# A hunt through crystals that contain indium for a given formation energy

Which of 15 crystals that contain indium has a formation energy of -0.6950 eV/atom, within 0.0400 eV/atom? We calculate the formation energy for one candidate at a time, with r2SCAN in GPAW 26.7.0.

For each candidate, the table shows its known mean atomic mass.

```
candidate,structure,mean atomic mass (u)
AlGa10InSb8As4,P1,88
Y3In4N7,C2/m,59
GaIn2SbAs2,Cm,95
Al7Ga2InSb6As4,Pm,74
In5PS4Cl2,Amm2,67
Ga2In3Tl3C6,Pm,84
In3BiTe4Se2,Imm2,122
GaIn2,P-62m,100
AlGaIn2Se4,I222,80
Ga3InAs4,Pm-3m,78
Al5InN6,C2/m,28
Al2Ga3InAs6,P3m1,69
ScIn2N3,P3m1,53
InCuAgAu,Pmm2,121
AlIn3As4,Pm,84
```

Among crystals that contain indium, a higher mean atomic mass mostly goes with a higher formation energy, according to earlier results. The search uses this to pick the next candidate.

We start with Al5InN6. The result is -1.0253 eV/atom.

To bring the value up, we need a higher mean atomic mass. ScIn2N3 has 53 u and gives -0.6913 eV/atom.

This is the crystal the search was looking for.